Selecting from crystals of space group Imm2 that contain oxygen by formation energy

We searched 12 crystals of space group Imm2 that contain oxygen for one with a formation energy of -2.487 eV/atom, within 0.050 eV/atom. Each candidate was calculated in turn with PBE in SIESTA 5.4.2. The table below lists the volume per atom of each candidate from earlier calculations.

```
candidate   volume per atom (Å³)
ScPb2BiO6                  15.40
TiTa2CrO8                  11.29
BaSrCuO3                   16.35
Sr2Ca2Sb2O                 28.78
Na2Bi2SO3                  20.99
ScSn2BiO6                  15.57
MgZn4O5                    12.28
Zn3Cd2O5                   13.99
TiTa2IrO8                  11.50
Zn4CdO5                    12.96
Hf3SiO4                    12.84
Sr2Ca2Bi2O                 29.93
```

For crystals of space group Imm2 that contain oxygen, earlier results show that the formation energy is mostly higher where the volume per atom is larger. The search made use of this.

We began with Hf3SiO4, which gives -2.051 eV/atom.

The value is too high. The next candidate, TiTa2CrO8, has a smaller volume per atom of 11.29 Å³ and gives -2.820 eV/atom.

A straight line through the last two results points to a volume per atom near 11.96 Å³. The nearest candidate left is MgZn4O5 (12.28 Å³), and it gives -1.818 eV/atom.

To lower the result, we chose TiTa2IrO8, whose volume per atom is smaller (11.50 Å³). This gives -2.486 eV/atom.

The result lies within the tolerance. This crystal is the one sought for a target of -2.487 eV/atom, found after four runs.